## Crystals that contain indium: finding a match for a target density of states near the Fermi level

Out of 8 crystals that contain indium, which one has a density of states near the Fermi level of 0.35 states/eV per atom, within 0.01 states/eV per atom? We calculate density of states near the Fermi level one candidate at a time with PBE in SIESTA. The geometries come from an earlier relaxation with r2SCAN. Here's the mean atomic mass of each candidate, which we already know:

```
candidate,structure,mean atomic mass (u)
Ba2VInO6,P4/mmm,53.64
In2CdSnO6,P-6m2,55.68
In2SbN,R3m,91.35
In2CdGeO6,P-6m2,51.07
HfIn2CdO6,P-6m2,61.65
InAuPd2Sn,P3m1,128.67
In2CuAg,P3m1,100.26
In5AgTe3,P-62m,118.31
```

Here's a helpful pattern: among crystals that contain indium, the mean atomic mass and the density of states near the Fermi level tend to rise together. A higher mean atomic mass mostly means a higher density of states near the Fermi level.

1. The first candidate is In2CdGeO6, which gives 0.08 states/eV per atom.
2. Too low. Next is In5AgTe3, whose mean atomic mass is higher at 118.31 u, and it gives 0.36 states/eV per atom.

That's on target: In5AgTe3 gives 0.36 states/eV per atom, and it took two runs in total.